The question is which of 10 films with (11-20) faces has an ionisation energy of 5.9 eV, within 0.1 eV. I calculated the ionisation energy with r2SCAN in GPAW 26.7.0, one candidate at a time. The table below lists the band gap of each candidate, as known from earlier calculations.

| candidate | crystal structure | film | band gap (eV) |
|---|---|---|---|
| MgS2(11-20) | R-3m | 3.9 Å | 2.11 |
| MgCdS2(11-20) | R3m | 4.1 Å | 3.25 |
| Al2O3(11-20) | R3m | 9.1 Å | 4.15 |
| Ba2PCl(11-20) | R-3m | 9.2 Å | 1.49 |
| CdHgTeS(11-20) | R3m | 8.9 Å | 1.45 |
| Ba2Li2CS(11-20) | P-6m2 | 6.2 Å | 0.36 |
| MgSiN2(11-20) | R-3m | 7.1 Å | 1.79 |
| SiGe(11-20) | P-6m2 | 9.8 Å, H-capped | 1.50 |
| Pb2TeS(11-20) | R-3m | 8.9 Å | 1.42 |
| InAlSb2(11-20) | P3m1 | 8.9 Å | 1.31 |

Looking at earlier results for films with (11-20) faces, those with a larger band gap tend to have a higher ionisation energy. I used that to pick candidates.

I started with Ba2Li2CS(11-20), which gives 2.4 eV.

Since the result is below the target, I picked a crystal with a larger band gap, MgCdS2(11-20) with 3.25 eV, and got 6.7 eV.

That's too high, so next is a crystal with a smaller band gap: MgS2(11-20), at 2.11 eV. It gives 5.9 eV.

This one meets the target of 5.9 eV, so the search ends here after three runs.